At which biaxial strain in the (10-10) plane does the in-plane stress of CuH (wurtzite) come to −3.2 GPa, within 0.3 GPa? PBEsol calculations in GPAW were used to find out. The available runs covered -2, -1, +1 and +2 %, and nothing in between or beyond.

The first run, at −1 %, gave −1.5 GPa. It was known that more stretching needs more tensile stress. As the current value was too high, the search moved to −2 %, which gave −3.0 GPa. This satisfied the target value, −3.2 GPa, within the tolerance. The search was stopped after two runs.